Adjusting pressure to reach a set mean nearest-neighbour distance for LaScSi2O7 (C2)

Search over the pressure for LaScSi2O7 (C2), target mean nearest-neighbour distance 1.7376 Å, tolerance 0.0020 Å. Method SevenNet-0, program SevenNet. Runs can be set up at 0, 4, 8, 12 and 16 GPa. Intermediate settings are not possible.

Initial setting 8 GPa. Result: 1.7273 Å. Current value: too low. Since pressure usually brings the atoms closer together, the next setting is 4 GPa. Result: 1.7373 Å. The target was 1.7376 Å, and this result is within tolerance. Done.